# Screening crystals that contain lead for a target formation energy

The search covers 14 crystals that contain lead, and ends when a candidate with a formation energy of -2.643 eV/atom, within 0.100 eV/atom, is found. Each LDA calculation is done in GPAW. The candidates and their mean nearest-neighbour distance, taken from earlier calculations, are shown below.

\begin{tabular}{lr}
\hline
candidate & mean nearest-neighbour distance (Å) \\
\hline
SrPbPI (Pmm2) & 2.84 \\
ZrHfPb2O6 (P4/mmm) & 2.21 \\
Si2Pb (P3m1) & 2.51 \\
Ba3PbO (Pm-3m) & 2.91 \\
TiPbO4 (Cmmm) & 1.98 \\
Sr2ZrPbO6 (P4/mmm) & 2.21 \\
ZrTiPb2O6 (P4/mmm) & 2.12 \\
HfPbO3 (R3m) & 2.09 \\
CsPbBr3 (I4/mcm) & 3.05 \\
TaPbSe2 (P-6m2) & 2.66 \\
GeSn5Pb4 (Imm2) & 2.78 \\
SnPbTeS (P4/mmm) & 3.02 \\
GePbTeSe (R3m) & 2.88 \\
CdHg3Pb2Se3S3 (P31m) & 2.57 \\
\hline
\end{tabular}

In earlier results for crystals that contain lead, those with a larger mean nearest-neighbour distance have mostly had a higher formation energy. This trend, which holds for crystals that contain lead, is used to guide the choice. First, TaPbSe2 is calculated: -0.705 eV/atom. As the result is too high, the search moves to a smaller mean nearest-neighbour distance, choosing HfPbO3 (2.09 Å). This gives -2.834 eV/atom. A straight line through the last two results puts the target at a mean nearest-neighbour distance of about 2.14 Å. Of the candidates left, ZrTiPb2O6 comes nearest (2.12 Å), and it gives -2.666 eV/atom. With this result the crystal sought has been found, and the search ends.